Finding the pressure that gives CdSe (wurtzite) a chosen density

The density of CdSe (wurtzite) is to be brought to 5.55 g/cm³, within 0.08 g/cm³, by choosing the pressure. PBE calculations in the unnamed code are used. The possible settings are -2, -1, 0, 1.8, 4.2, 9, 18, 30, 45 and 60 GPa. Values between them were not calculated.

The first run, at 45 GPa, gives 8.46 g/cm³.

The last result was too high. In general, pressure raises the density. This led to 4.2 GPa as the next setting, with a result of 5.78 g/cm³.

A linear estimate from the last two runs puts the target near 0.7 GPa. The closest setting is 0 GPa, which gives 5.34 g/cm³.

By a linear estimate, the target lies at about 2.0 GPa. The run is made at 1.8 GPa, the nearest possible setting. It yields 5.54 g/cm³.

The search ends at 1.8 GPa. The value there is 5.54 g/cm³, which meets the target.